Screening crystals of space group P-43m for a target shear modulus

This search covers 10 crystals of space group P-43m. The aim is a shear modulus of 51.26 GPa, with a tolerance of 2.00 GPa, and the shear modulus is computed with PET-MAD-S 1.6 in UPET for one candidate at a time.

Earlier calculations already give the volume per atom for every candidate. These values are collected here.

| candidate | volume per atom (Å³) |
|---|---|
| Hg4Se3S | 28.9 |
| TaNbTl6Se8 | 31.7 |
| Si5Sn3 | 25.3 |
| Cs4SnS4 | 38.4 |
| Zr4PdPt3Ge4 | 19.6 |
| Ti4PdPt3Ge4 | 17.5 |
| GeSn4C3 | 18.8 |
| Hf4PdPt3Ge4 | 19.1 |
| LiAlF4 | 11.6 |
| CuAg3I4 | 33.2 |

For crystals of space group P-43m, previous results suggest that the volume per atom and the shear modulus tend to move in opposite directions: a larger volume per atom mostly means a lower shear modulus. The search makes use of this. We started with Hf4PdPt3Ge4, which gives 55.71 GPa. Too high. We therefore moved to a larger volume per atom and took Si5Sn3, with 25.3 Å³. It yields 36.42 GPa. Drawing a straight line through the last two results, we expect the target at a volume per atom of roughly 20.5 Å³. Zr4PdPt3Ge4, with 19.6 Å³, is the nearest remaining candidate and gives 50.15 GPa. This crystal meets the target within the tolerance, so no further candidates were needed after three runs.